At which biaxial strain in the (001) plane does Zr3HfO8 (P-4m2) have a density of 7.76 g/cm³, within 0.02 g/cm³? The calculations below, done with PET-OMAD-S in UPET 0.3.1, answer this. The setup allows runs at -4.5, -3, -1.5 and 0 % and at no other settings.

The first setting is 0 %. The result is 7.28 g/cm³. The value so far is too low. Since stretching a crystal usually lowers its density, the next run was -3 %, which gave 7.62 g/cm³. The linear estimate from the last two runs is about -4.2 %. The closest setting available is -4.5 %, giving 7.77 g/cm³. This lies within the tolerance of the target, which ends the search.